Screening crystals with the zinc-blende structure by mean nearest-neighbour distance

Which of 11 crystals with the zinc-blende structure has a mean nearest-neighbour distance of 2.8135 Å, within 0.0400 Å? We calculate the mean nearest-neighbour distance with r2SCAN+rVV10 in VASP 6.6.1, one candidate at a time. Our starting point is the mean atomic mass of each candidate, listed below.

| candidate | mean atomic mass (u) |
|---|---|
| HgS | 116 |
| TmSb | 145 |
| HgTe | 164 |
| YN | 51 |
| InSb | 118 |
| GeTe | 100 |
| GeS | 52 |
| CO | 14 |
| PbTe | 167 |
| GaN | 42 |
| HgSe | 140 |

Earlier results for crystals with the zinc-blende structure show that those with a higher mean atomic mass mostly have a larger mean nearest-neighbour distance. We use this to guide the choice.

We begin the search with PbTe and obtain 3.1350 Å. We need a lower value, so we choose InSb, with a lower mean atomic mass of 118 u. Its result is 2.8262 Å. The result lies within the tolerance of the target, which makes this the crystal we seek.